For InS (Pnnm), the share of In replaced by Pb is varied until the lattice parameter a equals 4.282 Å within 0.030 Å. Each run is an r2SCAN calculation in the unnamed plane-wave code. The set of permitted settings is 0, 6.25, 12.5 and 25 %. Runs outside this set are not possible.

A first calculation at 6.25 % returns 4.562 Å.
This is above the target. One run does not show which direction to go, so a second run is made at 25 %. It gives 4.102 Å.
By a linear estimate, the target lies at about 17.7 %. Running at the nearest available setting, 12.5 %, gives 4.300 Å.
The target of 4.282 Å is met within tolerance, and the search stops here.

All runs described above are listed below in the order in which they were made.

```
share replaced (%)  a (Å)
6.25                4.562
25                  4.102
12.5                4.300
```